Tuning the density of PbTiO3 (cubic perovskite) by pressure

Using Quantum ESPRESSO with PBE, I looked for the pressure at which the density of PbTiO3 (cubic perovskite) came to 8.230 g/cm³, allowing a deviation of 0.030 g/cm³. The set of settings open to calculation was 0, 4, 8, 12 and 16 GPa, and nothing else.

I started at 0 GPa, which gave 8.059 g/cm³. With the result too low, I used the fact that pressure raises the density to pick the side of the next step. 4 GPa gave 8.241 g/cm³.

So the answer was 4 GPa, where the value came out at 8.241 g/cm³. In total the search needed two runs. By interpolation between the runs, the value of exactly 8.230 g/cm³ corresponded to roughly 3.76 GPa.